We search among 13 crystals of three elements for one whose band gap equals 2.20 eV to within 0.10 eV. Each candidate is calculated in turn, using r2SCAN in VASP 6.6.1. The mean nearest-neighbour distance of every candidate is already known from earlier calculations, as the following table shows.

| candidate | structure | mean nearest-neighbour distance (Å) |
|---|---|---|
| Na2TeO3 | P-3 | 2.05 |
| TiCu6W | Pmm2 | 2.53 |
| Mg4TlAg3 | Im-3m | 2.92 |
| Zn5HgSe6 | Pm | 2.47 |
| WGeC2 | P3m1 | 2.01 |
| Hf2TiO6 | Immm | 2.12 |
| HfSnS4 | I-4 | 2.40 |
| K5Sr2Bi3 | I4/mmm | 3.60 |
| CoNiSi4 | P4/mmm | 2.30 |
| NbTlF8 | Amm2 | 1.99 |
| InAsO4 | P3_121 | 1.76 |
| MnPdSb | half-Heusler | 2.69 |
| ZnCu2O4 | I4_1/a | 1.87 |

For crystals of three elements, earlier results suggest that the mean nearest-neighbour distance and the band gap tend to move in opposite directions: a larger mean nearest-neighbour distance mostly comes with a smaller band gap. This guides the choice of candidates.

Our first calculation is for TiCu6W, and it returns a band gap of 0.00 eV. Being below the target, the result points toward a smaller mean nearest-neighbour distance, so we calculate InAsO4 (1.76 Å) and find 3.08 eV. A linear estimate from the last two results places the target at a mean nearest-neighbour distance of roughly 1.98 Å. Among those left, NbTlF8, with 1.99 Å, is nearest, and its result is 2.24 eV. This crystal is therefore the one the search was looking for.